Selecting among arsenic-doped crystals by substitution energy

This section records a search among 11 arsenic-doped crystals for one with a substitution energy of -1.20 eV, with a tolerance of 0.20 eV. Candidates are calculated one after another with r2SCAN using the unnamed plane-wave code.

Values of the distance to the site's neighbours for all candidates, obtained in earlier calculations, are collected in the table below.

| candidate | crystal structure | defect | mean distance to neighbours (Å) |
|---|---|---|---|
| Pd | fcc | As-doped, cell of 27 atoms | 2.748 |
| Sc3InN2 | P6_3/mmc | As-doped, cell of 36 atoms | 2.511 |
| TiSiC2 | Cm | As-doped, cell of 40 atoms | 2.309 |
| CdHg2Te3 | P3m1 | As-doped, cell of 24 atoms | 2.580 |
| MoN | P6_3mc | As-doped, cell of 48 atoms | 2.252 |
| Sb4Te4SeS | P1 | As-doped, cell of 30 atoms | 2.748 |
| LaIrGe3 | I4mm | As-doped, cell of 25 atoms | 2.407 |
| SrSi2 | P4_332 | As-doped, cell of 24 atoms | 2.519 |
| ZnS | P6_3mc | As-doped, cell of 48 atoms | 2.571 |
| CdHgTeS | P-4m2 | As-doped, cell of 32 atoms | 2.582 |
| Ge3Sn | R3m | As-doped, cell of 28 atoms | 2.617 |

Previous work on arsenic-doped crystals shows that a larger distance to the site's neighbours usually goes with a lower substitution energy. Within arsenic-doped crystals, this serves as a guide when choosing which candidate to calculate.

First, As-doped CdHgTeS is calculated, giving a substitution energy of 1.46 eV. The value is too high. A crystal with a larger distance to the site's neighbours is taken next, As-doped Pd (2.748 Å), and gives -1.19 eV. This crystal matches the target within the tolerance and is the one sought.